This search runs through 12 films that contain sulfur one at a time, calculating the electron affinity with PBE in VASP, until one gives 3.5 eV within 0.1 eV. Earlier calculations give the band gap of each candidate:

<table>
<tr><th>candidate</th><th>crystal structure</th><th>film</th><th>band gap (eV)</th></tr>
<tr><td>Cd3HgSe2S2(010)</td><td>Cm</td><td>10.8 Å</td><td>1.2</td></tr>
<tr><td>Zn5TeS4(100)</td><td>I-4m2</td><td>7.9 Å</td><td>1.4</td></tr>
<tr><td>Cd5Se4S(11-20)</td><td>R3m</td><td>4.3 Å</td><td>1.9</td></tr>
<tr><td>MgCdS2(001)</td><td>–</td><td>10 Å, Cd at the surface</td><td>0.4</td></tr>
<tr><td>Pb5SeS4(100)</td><td>Immm</td><td>4.3 Å</td><td>1.6</td></tr>
<tr><td>Zn2Cd2HgS5(11-20)</td><td>R3m</td><td>6.1 Å</td><td>1.6</td></tr>
<tr><td>CdHgTeS(11-20)</td><td>P3m1</td><td>6.7 Å</td><td>1.3</td></tr>
<tr><td>Pb3Te2S(10-10)</td><td>P-3m1</td><td>15.6 Å</td><td>0.6</td></tr>
<tr><td>CdZnS2(11-20)</td><td>P3m1</td><td>8.0 Å</td><td>2.1</td></tr>
<tr><td>MgZn2SeS2(100)</td><td>I-4m2</td><td>6.0 Å</td><td>2.2</td></tr>
<tr><td>Mg2TeS(010)</td><td>Cm</td><td>6.5 Å</td><td>2.4</td></tr>
<tr><td>CuSbS2(010)</td><td>Pnma</td><td>5.7 Å</td><td>0.8</td></tr>
</table>

For films that contain sulfur, earlier results link a larger band gap to a smaller electron affinity in most cases. Candidates are chosen with this in mind. The search starts with Pb3Te2S(10-10), which gives 4.0 eV. The value is too high. The candidate CdHgTeS(11-20) has a larger band gap, 1.3 eV, and its result is 4.3 eV. The result for CdHgTeS(11-20) moved away from the target, against the rule of thumb. The band gap alone does not decide the outcome. The search continues. Since the value is above the target, the search moves to a larger band gap. Mg2TeS(010), at 2.4 eV, yields 3.1 eV. This is too low, so the next candidate has a smaller band gap: Cd5Se4S(11-20), with 1.9 eV. It gives 3.9 eV. Fitting a straight line to the last two points places the target near a band gap of 2.1 eV. CdZnS2(11-20), with 2.1 eV, is nearest among those left and yields 4.0 eV. CdZnS2(11-20) moved the value away from the target. The band gap is therefore not the only factor, and the search continues. Since the value is above the target, the search moves to a larger band gap. MgZn2SeS2(100), at 2.2 eV, yields 3.6 eV. The search ends with this crystal.